Using r2SCAN in the unnamed code, we calculate the effective hole mass of 11 crystals of space group Cm that contain oxygen one at a time until we find one that reaches 2.9 mₑ within 0.1 mₑ. The crystal structures used here had been relaxed beforehand with PBE.

The following table summarises the band gap for all candidates, as obtained in earlier calculations.

| candidate | band gap (eV) |
|---|---|
| Na4SiGeS4O2 | 3.1 |
| ZrHfGe2O8 | 4.0 |
| Na4SiGeO6 | 3.8 |
| MgSnBi2O6 | 3.2 |
| MgZn3O4 | 1.7 |
| Mg2Al3InO8 | 3.5 |
| MgZnO2 | 2.4 |
| ZrHfSiGeO8 | 4.3 |
| Na4SiGeS5O | 2.6 |
| Lu2TaPO8 | 3.3 |
| ZnCdGe2O4 | 1.2 |

Earlier results for crystals of space group Cm that contain oxygen show that those with a larger band gap mostly have a larger effective hole mass, and this guides our choice among the candidates.

Our first choice is ZnCdGe2O4, for which we obtain 1.0 mₑ.

To raise the result, a candidate with a larger band gap is selected: Na4SiGeS5O (2.6 eV), giving 1.3 mₑ.

Since the value is too low, the search turns to a larger band gap, choosing Na4SiGeO6 (3.8 eV). It gives 4.0 mₑ.

A linear estimate from the last two results places the target near a band gap of 3.3 eV. Among those left, Lu2TaPO8 comes closest with 3.3 eV, and the calculation gives 2.9 mₑ.

The result lies close enough to the target of 2.9 mₑ, and this crystal is therefore the one sought.